## A crystal with the wanted formation energy among crystals of space group Pm

You want to know which of 10 crystals of space group Pm comes to a formation energy of -0.47 eV/atom, give or take 0.04 eV/atom. I work through them one at a time with LDA in VASP. Earlier calculations give the mean nearest-neighbour distance for each candidate, listed below.

```
candidate,mean nearest-neighbour distance (Å)
AlGaAsP,2.37
HfGe3Sn4N8,1.95
AlGa2In3Sb6,2.68
CuAg5Sn2,2.81
Zr3HfSi4,2.57
In16Se5S7,2.62
TaSbO5,1.91
PdPtSiGe,2.44
Ta2W3C2N3,2.18
AgAu5Sn2,2.86
```

Earlier results for crystals of space group Pm show that those with a larger mean nearest-neighbour distance mostly have a higher formation energy, and I use that to guide the choice.

For TaSbO5, the first candidate, the formation energy comes out at -2.39 eV/atom. The value is too low. Next is CuAg5Sn2, with a larger mean nearest-neighbour distance of 2.81 Å, and it gives -0.01 eV/atom. A straight line through the last two results puts the target at a mean nearest-neighbour distance of about 2.64 Å. Of the crystals left, In16Se5S7 comes nearest (2.62 Å), and it gives -0.46 eV/atom. It falls within the tolerance, so this crystal is the one, found after three runs.